**Finding the biaxial strain in the (001) plane that gives Ta5NbC6 (Pmmm) a target in-plane stress**

Which biaxial strain in the (001) plane brings the in-plane stress of Ta5NbC6 (Pmmm) to -11.76 GPa, within 1.00 GPa? The answer is sought with PBEsol in Quantum ESPRESSO 7.5. Calculations are available only at the following settings: -1.5, -0.75, +0.75 and +1.5 %.

A first calculation at -0.75 % yields -5.57 GPa. So far the result is too high. It is known that more stretching needs more tensile stress. The search therefore continues with -1.5 % and obtains -11.51 GPa. The search is complete, since the result now meets the target of -11.76 GPa within the tolerance. It used two runs.